## Selecting among crystals that contain chlorine by minimum direct gap

The search covers 10 crystals that contain chlorine and stops at one whose minimum direct gap is 6.267 eV, within 0.200 eV. Calculations use PBE+D3 in ABINIT 10.8.3, one candidate per run. A prior relaxation with PBE provided the crystal structures for these calculations.

Already known for every candidate is the mean atomic mass, listed here:

\begin{tabular}{lrr}
\hline
candidate & structure & mean atomic mass (u) \\
\hline
LiCl & rock salt & 21 \\
BaHCl & P4/nmm & 58 \\
Cs2Pb2Br3Cl3 & P-4m2 & 103 \\
Cs2Sn2Br3Cl3 & P-4m2 & 85 \\
Cs2Sr2Br3Cl3 & P-4m2 & 79 \\
LiCl & CsCl type & 21 \\
Cs2Ba2Br3Cl3 & P-4m2 & 89 \\
CsRbMg2Cl6 & P-6m2 & 48 \\
LiCl & wurtzite & 21 \\
LiCl & zinc blende & 21 \\
\hline
\end{tabular}

The choice of candidate follows a trend from earlier results for crystals that contain chlorine: where the mean atomic mass is higher, the minimum direct gap is mostly smaller.

1. For Cs2Ba2Br3Cl3, the first candidate, the result is 4.150 eV.
2. With the value too low, CsRbMg2Cl6 follows, with a lower mean atomic mass of 48 u. It yields 4.994 eV.
3. The result is too low, so the next candidate has a lower mean atomic mass: LiCl (rock salt), with 21 u. It gives 6.261 eV.

This crystal meets the target of 6.267 eV, found after three runs.